Which pressure gives Pt3Sn (Cu3Au type) a lattice parameter a of 3.9942 Å, within 0.0020 Å? To find out, we ran PBEsol calculations in VASP at several settings. We were able to run the calculations at 0, 2, 4 and 8 GPa, and at no other settings.

The first run, at 0 GPa, gives 4.0065 Å. With the value too high, the choice of the next setting follows from the fact that pressure usually shortens the lattice parameters. Accordingly, 2 GPa is tried next, and it yields 3.9952 Å. Since this matches the target of 3.9942 Å within the tolerance, no further runs are needed.